We look for the strain along [0001] under uniaxial stress that brings the volume per atom of BaTiO3 (R3m) to 13.55 Å³ (tolerance 0.03 Å³), calculating with SevenNet-0 in SevenNet. Runs are restricted to -3, -1.5, 0, +1.5 and +3 %, and no other settings can be requested.

A first run at +1.5 % yields 13.72 Å³. So far the result is too high. It is known that stretching a crystal usually gives it more volume, so 0 % is the next setting to try. It gives 13.54 Å³. This meets the target of 13.55 Å³ within tolerance, and the search ends after two runs in total. An interpolation between the runs puts the exact value of 13.55 Å³ at about +0.08 %.